Searching crystals that contain zirconium for a wanted volume per atom

Among 8 crystals that contain zirconium, the one with a volume per atom of 14.713 Å³ is to be found, to within 0.400 Å³. The candidates are calculated one at a time in the unnamed code with r2SCAN+D3(BJ)-ATM.

Each candidate has a known mean atomic mass, and these values are listed in the following table.

| candidate | structure | mean atomic mass (u) |
|---|---|---|
| Ba2ZrTiO6 | Fm-3m | 51 |
| ZrTiN2 | Cm | 42 |
| ZrVS4 | P-3m1 | 45 |
| BaZrO3 | cubic perovskite | 55 |
| ZrTiN2 | R-3m | 42 |
| ZrTiN2 | P4/mmm | 42 |
| ZrTiN2 | C2 | 42 |
| ZrSnTe4 | P2/m | 120 |

From earlier results it is known that, for crystals that contain zirconium, the volume per atom is mostly larger when the mean atomic mass is higher. This rule, which is limited to crystals that contain zirconium, is followed here. The first candidate is Ba2ZrTiO6, for which a volume per atom of 13.650 Å³ is obtained. This result is too low, so a crystal with a higher mean atomic mass is chosen next: BaZrO3, whose mean atomic mass is 55 u. It gives 14.782 Å³. This result lies within the tolerance, and the search among the crystals is stopped here after two runs.